At which share of Se replaced by Br does the density of states near the Fermi level of Pt2Se3S (P3m1) reach 0.211 states/eV per atom, within 0.008 states/eV per atom? Calculations with LDA in GPAW 26.7.0 answer this question. With r2SCAN+rVV10, the crystal structures had been relaxed prior to the calculations reported here. At present, runs can be set up at 0, 3.7, 8.33 and 16.67 % only.

The first run, at 3.7 %, gives 0.291 states/eV per atom.
This is above the target, and one run does not show which way to go, so a second run is made at 8.33 %. It gives 0.311 states/eV per atom.
Turning the other way, to 0 %, yields 0.209 states/eV per atom.
That is close enough to 0.211 states/eV per atom, so the search stops after three runs.
By interpolation, the value of exactly 0.211 states/eV per atom corresponds to about 0.09 %.